Setting the mean nearest-neighbour distance of Ag2HgSiTeSe3 (Cm) by varying the biaxial strain in the (010) plane

The aim here is to find the biaxial strain in the (010) plane at which the mean nearest-neighbour distance of Ag2HgSiTeSe3 (Cm) comes to 2.4780 Å, within 0.0010 Å. Each step is a PET-OMat-S calculation run in UPET. Calculations are available only at -1.5, -0.75, 0, +0.75 and +1.5 %, so the answer has to be one of these settings.

At 0 %, the starting point, the result is 2.4904 Å. Because stretching a crystal usually moves its atoms apart and the current value is too high, the search moves to -0.75 %. The result there is 2.4840 Å.

From a straight line through the two latest points, the target should lie at roughly -1.45 %. A run at -1.5 %, the nearest setting to this, yields 2.4779 Å. The result is therefore acceptable and no further runs are needed.